Matching a wanted volume per atom within a set of crystals of three elements

Using VASP 6.6.1 with PBEsol, we calculate the volume per atom of 11 crystals of three elements one at a time, until one reaches 19.607 Å³ within 0.500 Å³.

The table below lists the mean atomic mass of each candidate, which is already known.

```
candidate          mean atomic mass (u)
NiPt3Si4 (Pm)                        95
ZrHf5N8 (I-4)                        78
Hf2TiSi6 (C222)                      64
Mg3VO4 (Pm-3m)                       23
Al2CdSe4 (I-4)                       69
BaPbO2 (Pma2)                        94
MgSc2Ga2 (P4/mbm)                    51
GaAs2N3 (Pm)                         44
Ti3Co2Si3 (Cmcm)                     43
Ga3Sb2As5 (Imm2)                     83
Mn2ZnAg (P4/mmm)                     71
```

To choose among the candidates, we use a trend seen in earlier results for crystals of three elements: those with a higher mean atomic mass mostly show a larger volume per atom.

The first candidate is Mg3VO4, and its volume per atom comes out as 9.396 Å³. Since the value is too low, the next candidate should have a higher mean atomic mass. We take Al2CdSe4, with 69 u, which gives 25.299 Å³. From a linear estimate based on the last two runs, the target should lie at a mean atomic mass near 53 u. The closest candidate left is MgSc2Ga2, with 51 u. Its result is 19.388 Å³. Since this falls within the tolerance, this crystal is the answer, found after three runs.